Which of 17 crystals that contain oxygen has a volume per atom of 19.337 Å³, within 0.400 Å³? We calculate the volume per atom for one candidate at a time, with MACE-MPA-0 in MACE.

For guidance we use the mean atomic mass, which is known for all candidates:

| candidate | structure | mean atomic mass (u) |
|---|---|---|
| ZrHf3O8 | Immm | 63 |
| NaLaSO | P4/nmm | 52 |
| Al2Ga2Bi2O9 | Pbam | 50 |
| K2TaNbO6 | Cm | 45 |
| Si2GeSnO8 | P-1 | 31 |
| NbSn2BiO6 | P4/mmm | 64 |
| RbScO2 | P6_3/mmc | 41 |
| ZnHgSeO | P3m1 | 90 |
| Sc2Ti2O7 | C2/m | 27 |
| CdTiO3 | R-3 | 42 |
| Mg2BeB2O6 | Pnn2 | 16 |
| MgSc2ZrO6 | P2_1/c | 30 |
| Hf2NbWO8 | Pm | 63 |
| InCuGeSnO6 | R3 | 47 |
| LaY3O6 | R-3 | 50 |
| Mg3MnZn2O6 | P3m1 | 30 |
| V2WMoO8 | P1 | 42 |

For crystals that contain oxygen, earlier results suggest that the volume per atom is mostly larger when the mean atomic mass is higher. We let this guide the search.

The first candidate is ZrHf3O8, with a volume per atom of 12.885 Å³. This lies below the target. A crystal with a higher mean atomic mass comes next, namely ZnHgSeO (90 u), and the result is 19.229 Å³. This crystal meets the target within the tolerance, and the search ends after two runs.